Finding the number of layers that gives InS (C2/m) the right energy above the bulk

The aim here is to find the number of layers at which the energy above the bulk of InS (C2/m) reaches 0.570 J/m², within 0.007 J/m². Calculations with PET-OMat-S+D3(BJ) in UPET provide the answer. Runs are available at 1, 2, 3 and 5 layers and at no other settings.

The first run, at 3 layers, gives 0.597 J/m². The result lies above the target. To find out which way to go, a second run is made at 2 layers, and it gives 0.570 J/m². This is within the tolerance of the target value, so no further runs are needed.